To find a crystal among 12 crystals that contain magnesium with a c-axis lattice thermal conductivity at 300 K of 7 W/(m K) (within 1 W/(m K)), I calculated candidates one at a time using PBEsol in the unnamed plane-wave code.

The table below lists the transverse speed of sound of each candidate, as known from earlier calculations.

| candidate | structure | transverse speed of sound (km/s) |
|---|---|---|
| MgHg4S5 | I-4m2 | 1.555 |
| MgTiO3 | R3c | 4.622 |
| Mg2AlAgSe4 | I-42m | 1.979 |
| MgHgTe2 | P3m1 | 1.431 |
| Mg2Zn2CdSe5 | I-4m2 | 2.046 |
| Mg2GaIn3O8 | R-3m | 3.307 |
| Mg2Zn2CdS5 | I-4m2 | 2.563 |
| MgAg2SnS4 | I-42m | 1.857 |
| Mg2ZnCdS4 | P3m1 | 2.424 |
| Mg3ZnGe2O8 | R-3m | 4.358 |
| Mg2Zn2CdTe5 | I-4m2 | 1.785 |
| Mg2Zn3SeS4 | I-4m2 | 2.604 |

For crystals that contain magnesium, earlier results suggest that a higher transverse speed of sound usually comes with a higher c-axis lattice thermal conductivity at 300 K, so the choice follows that trend.

I began with MgAg2SnS4 and got a c-axis lattice thermal conductivity at 300 K of 1 W/(m K). With the last result too low, Mg2GaIn3O8 follows (transverse speed of sound 3.307 km/s, which is higher), and it gives 16 W/(m K). Based on a straight line through the previous two results, a transverse speed of sound of about 2.437 km/s should do it. That makes Mg2ZnCdS4 (2.424 km/s) the best choice left, and it gives 5 W/(m K). A straight line through the last two results puts the target at a transverse speed of sound of about 2.585 km/s. Of those left, Mg2Zn3SeS4 comes nearest (2.604 km/s), and it gives 7 W/(m K). This crystal matches 7 W/(m K) within tolerance, which ends the search.